Screening crystals of four elements for a target cohesive energy

Here the question is which crystal among 8 crystals of four elements reaches a cohesive energy of 3.251 eV/atom, within 0.100 eV/atom. We calculate the cohesive energy candidate by candidate with PBEsol in VASP 6.6.1. All calculations start from structures that were relaxed with r2SCAN in a previous step. The following table shows the known mean atomic mass of all candidates.

```
candidate	structure	mean atomic mass (u)
ZnCdTeSe	Pmm2	96.09
AgSiBO4	I-4	30.11
LiCSN	R3m	16.25
Cd2SiGeN4	I-4	47.70
Sr2SiGeN4	I-4	41.50
ZnCdSeS	Pmm2	72.21
BeAl2SiAs4	I-42m	48.84
Sr2SiGeO6	Fm-3m	37.19
```

We can guide the search with a trend seen in earlier results for crystals of four elements: where the mean atomic mass is higher, the cohesive energy is mostly lower.

We begin the search with ZnCdTeSe, obtaining a cohesive energy of 2.624 eV/atom. Too low. A crystal with a lower mean atomic mass should bring us closer, so we try BeAl2SiAs4 with 48.84 u, which gives 4.071 eV/atom. A straight line through the last two results puts the target at a mean atomic mass of about 75.62 u. Of the candidates left, ZnCdSeS is closest, at 72.21 u. It gives 2.934 eV/atom. After three runs, the search ends without a match. Judging by the results so far and the rule that guided the search, the crystal we want should have a mean atomic mass between 48.84 u and 72.21 u, yet none of the untried candidates falls in that range. The closest result was that of ZnCdSeS, at 2.934 eV/atom.